**Target mean nearest-neighbour distance for Si5SnC6 (P3m1) through adjustment of the strain along [0001] under uniaxial stress**

The target is a mean nearest-neighbour distance of 1.8470 Å for Si5SnC6 (P3m1), with a tolerance of 0.0020 Å. We vary the strain along [0001] under uniaxial stress and calculate each setting with r2SCAN+D3(BJ)-ATM in the unnamed plane-wave code. Keep in mind that calculations can be run only at -4.5, -3, -1.5 and 0 %, so the answer has to be one of these settings.

The search begins at 0 %, with a result of 1.8912 Å.

The result so far is too high, and stretching a crystal usually moves its atoms apart. On that basis the search continues with -1.5 %, which returns 1.8752 Å.

From the last two runs, a linear estimate gives about -4.1 %. At -4.5 %, the nearest available setting, the result is 1.8466 Å.

This is within the tolerance, so the search ends here.